The question is which of 15 crystals that contain strontium has a shear modulus of 79.2 GPa, within 3.0 GPa. I calculate the shear modulus with PBE in the unnamed plane-wave code, one candidate at a time.

The table below lists the volume per atom of each candidate from earlier calculations.

| candidate | volume per atom (Å³) |
|---|---|
| BaSrCd4Sb4 (P2/m) | 32.394 |
| Sr3MgNb2O9 (P-3m1) | 13.160 |
| Sr2SnSbP2 (P4mm) | 29.102 |
| SrAg2Hg (Cmcm) | 25.365 |
| BaSrGe2O6 (P4/mmm) | 11.956 |
| Sr2HfFeO6 (Fm-3m) | 12.380 |
| Sr4NbAlO8 (C2/m) | 13.972 |
| Sr3LiNbO6 (R-3c) | 14.393 |
| SrTi2PbO6 (Pmm2) | 13.905 |
| BaSrPb2O6 (P4/mmm) | 16.091 |
| Sr6GaN5 (P6_3/mcm) | 21.232 |
| SrZrAg2S4 (Cmm2) | 22.633 |
| SrCa5 (C2/m) | 44.148 |
| SrWO4 (I4_1/amd) | 17.427 |
| SrHf2SnO6 (Pmm2) | 14.499 |

Earlier results for crystals that contain strontium show that those with a larger volume per atom mostly have a lower shear modulus. This relation guides the choice among the candidates.

First run: SrZrAg2S4, giving 19.9 GPa. The value lies below the target, which points to a smaller volume per atom. The next candidate is BaSrGe2O6, with 11.956 Å³, and it yields 109.1 GPa. From the last two runs, a straight line reaches the target at a volume per atom of about 15.535 Å³. I took BaSrPb2O6 (16.091 Å³), the nearest one left, and got 53.5 GPa. A straight line through the last two points gives a target volume per atom of roughly 14.180 Å³. Among those left, Sr4NbAlO8 is closest at 13.972 Å³, and its result is 71.4 GPa. A straight line through the last two results puts the target at a volume per atom of about 13.049 Å³. Of the remaining candidates, Sr3MgNb2O9 comes nearest (13.160 Å³), and it gives 77.6 GPa. That is within tolerance of the target, so this is the crystal the search was for.